Among 12 crystals of three elements, one with a Debye temperature of 488.26 K within 20.00 K is sought. Candidates are calculated one after another using PET-OMat-S in UPET 0.3.1. The table below lists the candidates together with their known mean atomic mass.

```
candidate          mean atomic mass (u)
CdSnSb2 (R3m)                       119
Al2Ni5Cu (I4/mmm)                    51
AgPtW2 (Pmm2)                       168
Nb6C5N (P-31m)                       53
Sc3AlN4 (Pmmm)                       27
Al3PN2 (I-4m2)                       23
TaSiSn (P3_212)                     109
Ti3NbN4 (R-3m)                       37
PdPt3Si4 (P-1)                      100
HfNiN2 (I4_1/amd)                    66
MnFeNi6 (Fm-3m)                      58
TiAlN2 (P3m1)                        26
```

In earlier work on crystals of three elements, crystals with a higher mean atomic mass were mostly found to have a lower Debye temperature. The search uses this tendency to select candidates.

Calculated first, Ti3NbN4 has a Debye temperature of 732.90 K. A result above the target calls for a crystal with a higher mean atomic mass. The next candidate, PdPt3Si4 (100 u), gives 324.70 K. Joining the two latest results by a straight line gives a mean atomic mass of roughly 75 u for the target. Among those left, HfNiN2 (66 u) is nearest, and its result is 377.13 K. Since the result is too low, Al2Ni5Cu is chosen next for its lower mean atomic mass (51 u). Its calculation yields 492.71 K. With its result inside the tolerance, this crystal is the one sought, and no further candidates are examined.